# Which of the crystals of space group Pm has the wanted mean nearest-neighbour distance?

In this part we want to find which of 12 crystals of space group Pm has a mean nearest-neighbour distance of 2.4526 Å, within 0.0300 Å. The mean nearest-neighbour distance is calculated for one candidate at a time with PET-OMat-S in UPET.

For every candidate the mean atomic mass is already known, and we list it here.

```
candidate,mean atomic mass (u)
GeC,42
ScAl2BN4,21
Sc3Al3GaBN8,26
NiPtSi2,77
Si5GeP8,33
CoNi6PtSi8,52
Pt3RuSi3Ge,105
GaIn3Sb3N,99
Ni2PtSi2Ge,74
Ni3RuSi4,49
ZrWO5,51
Au3Pd3Sn2,143
```

Among crystals of space group Pm, earlier results show that a larger mean nearest-neighbour distance is mostly found where the mean atomic mass is higher. This guided our choice.

1. The first candidate is ZrWO5, and its mean nearest-neighbour distance comes out as 1.9331 Å.
2. Since this is too low, the next candidate should have a higher mean atomic mass. We chose Pt3RuSi3Ge (105 u) and got 2.4426 Å.

This matches 2.4526 Å within the tolerance, so the search is over.